# Finding the biaxial strain in the (001) plane that gives W2Mo2Se7S (Pm) a chosen volume per atom

The aim is to find the biaxial strain in the (001) plane at which W2Mo2Se7S (Pm) has a volume per atom of 19.930 Å³, within 0.070 Å³. The runs were made with PBE+D3(BJ) in GPAW. The choice is limited to 0, +1.5, +3 and +4.5 %, since these are the only settings at which runs can be made.

A first run is made at 0 %. It gives 19.448 Å³.

It is known that stretching a crystal usually gives it more volume. As the value obtained so far is too low, the search moves to +3 %, and the result there is 20.399 Å³.

Following a straight line through the last two runs, the target lies near +1.5 %. The next run uses +1.5 %, the nearest setting, and gives 19.919 Å³.

This meets the target of 19.930 Å³ within the tolerance, and no further runs are needed.